To find the share of Sb replaced by As that brings the Debye temperature of AlGaIn2Sb4 (Pmm2) to 260.55 K (within 2.00 K), I ran a series of PET-OMat-S calculations with UPET 0.3.1. You can't pick an arbitrary value here. Runs are possible only at 0, 25, 50 and 75 %.

The first run, at 0 %, gives 213.18 K. Since the opening run sat at an extreme of the available settings and fell short, there is only one direction left to go. The next choice is therefore 50 %, which gives 242.49 K.

From the last two results, a straight line hits the target at roughly 81 %. The nearest setting, 75 %, gives 260.02 K. That meets the target within the tolerance, and the search ends here.